The aim was to find the biaxial strain in the (110) plane at which the volume per atom of BeO (P4_2/mnm) reached 7.50 Å³, within 0.02 Å³. This was determined by calculations with r2SCAN+D3(BJ) in the unnamed code. The calculations were restricted to 0, +1.5, +3 and +4.5 %, and no other settings were available.

At 0 %, the initial calculation yielded 7.03 Å³. The current value was too low, and because stretching a crystal usually gives it more volume, the search turned to the side this implied. At +1.5 % the result was 7.19 Å³. A linear estimate from the last two runs placed the target near +4.4 %. The run was made at the closest available setting, +4.5 %, and gave 7.51 Å³. This met the target of 7.50 Å³ within the tolerance, and no further runs were made.